Among 9 crystals of three elements, one with a minimum direct gap of 1.134 eV, within 0.050 eV, is sought. Calculations with WC in GPAW are run one candidate at a time. We start from known values of the formation energy. Earlier calculations give them for all candidates, as listed below.

```
candidate         structure  formation energy (eV/atom)
CaIn2Te4                I-4                     −0.5738
RuTeSe               Pmn2_1                     −0.4048
Sc3C2F                P-3m1                     −1.3768
YAlN2                  R-3m                     −1.3852
Cd2HgF6               P-3m1                     −1.9002
NaMgSb               P4/nmm                     −0.5294
GeSnO3     cubic perovskite                     −1.0655
YTaO4                  Cmmm                     −3.1978
Ga3AsP2                P3m1                     −0.3528
```

Earlier results for crystals of three elements show a trend. Those with a higher formation energy mostly have a smaller minimum direct gap. We use this to guide the choice. YTaO4 is the first candidate. It gives 2.703 eV. Too high. A crystal with a higher formation energy is next. YAlN2 has −1.3852 eV/atom and gives 2.062 eV. The value exceeds the target. Ga3AsP2, whose formation energy is higher at −0.3528 eV/atom, is calculated next. It gives 1.056 eV. A linear estimate from the last two results gives a formation energy of about −0.4328 eV/atom. The closest remaining candidate is RuTeSe, at −0.4048 eV/atom. It gives 1.128 eV. This crystal meets the target. The search took four runs.